At what biaxial strain in the (0001) plane does the in-plane stress of Ga2AsN (P3m1) reach 2.9 GPa, within 0.4 GPa? We answer this with PET-MAD-S 1.6 calculations in UPET. Runs are limited to -2.4, -1.2, +1.2 and +2.4 %, and no intermediate settings are available.

We begin at +1.2 %, which gives 2.1 GPa. Physically, more stretching needs more tensile stress. As the value so far is too low, the next run was made with +2.4 %, which yields 4.1 GPa. None of the available settings gives a result within the tolerance of the target value. The target, 2.9 GPa, lies between the results for +1.2 % and +2.4 %, which are adjacent settings. The closest result is 2.1 GPa, for +1.2 %, and a straight line between the two results meets the target at about +1.7 %.